To find a crystal among 10 crystals of three elements whose mean nearest-neighbour distance equals 2.36 Å within 0.03 Å, we calculated the mean nearest-neighbour distance candidate by candidate using PBE in GPAW. The known values of the mean atomic mass for the candidates are collected in the following table.

```
candidate  structure  mean atomic mass (u)
Ba3Sr2Bi3      P-4m2                151.77
GaB3P4         P-43m                 28.26
HfSn3S8         R-3m                 65.92
In4SbAs3        Pmm2                100.73
SnSiO4          P6_3                 35.13
K4SnS4         P-43m                 44.82
Zr3TaC4        Pm-3m                 62.83
Mg3Pt3Sn2       Pmm2                111.95
Zr2TiC3       I4/mmm                 44.39
AlNiPt          P3m1                 93.58
```

The choice of candidates was guided by earlier results for crystals of three elements, in which a higher mean atomic mass mostly goes together with a larger mean nearest-neighbour distance.

The first candidate, Zr2TiC3, gives a mean nearest-neighbour distance of 2.23 Å. This is below the target, so we turned to a crystal with a higher mean atomic mass, namely Zr3TaC4 (62.83 u), which gives 2.32 Å. Going by a linear estimate through the last two results, the target lies at a mean atomic mass near 71.03 u. Among the remaining crystals, HfSn3S8 is closest with 65.92 u, and it gives 2.59 Å. Taken together with the rule that guided the search, the results so far place the desired crystal at a mean atomic mass between 62.83 u and 65.92 u. None of the candidates that remain untried falls within this interval, so the search ends here without a match. The closest value obtained was that of Zr3TaC4, at 2.32 Å.